How I found the biaxial strain in the (010) plane for a chosen volume per atom in PtRuSiGe (P2_1)

I wanted to find the biaxial strain in the (010) plane at which PtRuSiGe (P2_1) has a volume per atom of 14.16 Å³, give or take 0.01 Å³, and used PBE in VASP 6.6.1 to get there. My runs are limited to -2.25, -1.5, -0.75 and 0 %, with nothing in between.

At 0 % the first calculation gives 14.37 Å³. The current value is too high. I went to −0.75 % because stretching a crystal usually gives it more volume, and that run returned 14.29 Å³. The straight line through the last two results hits the target around −1.97 %. The closest setting is −2.25 %, and that gives 14.16 Å³. Since this is within the tolerance, I ended the search here.